## A crystal with a chosen elastic constant C44 among crystals that contain sodium

This entry searches 9 crystals that contain sodium for an elastic constant C44 of 13 GPa within 3 GPa, calculating one candidate at a time by MACE-MPA-0 in MACE.

For each candidate, the table gives its formation energy from earlier calculations.

| candidate | formation energy (eV/atom) |
|---|---|
| BaNa2SnO4 (P-6m2) | -1.7788 |
| NaIn2 (I4/mmm) | -0.1142 |
| NaLi3Nb2Sb2O12 (R3) | -2.1916 |
| CsNaI2 (P-3m1) | -1.4977 |
| Na2NbSbO6 (P4/mmm) | -2.1097 |
| NaAuBrCl (R3m) | -0.9282 |
| NaSr2ClO6 (Fm-3m) | -1.2052 |
| NaInO (P4/mmm) | -1.0458 |
| NaCdSi (P4/nmm) | 0.0964 |

I choose candidates with the help of earlier results for crystals that contain sodium: in these, the formation energy and the elastic constant C44 mostly move in opposite directions, so a higher formation energy points to a lower elastic constant C44. NaInO comes first and gives 32 GPa. To bring the value down I take NaIn2, whose formation energy of -0.1142 eV/atom is higher. It yields 11 GPa. This crystal fits 13 GPa, and it ends the search after two runs.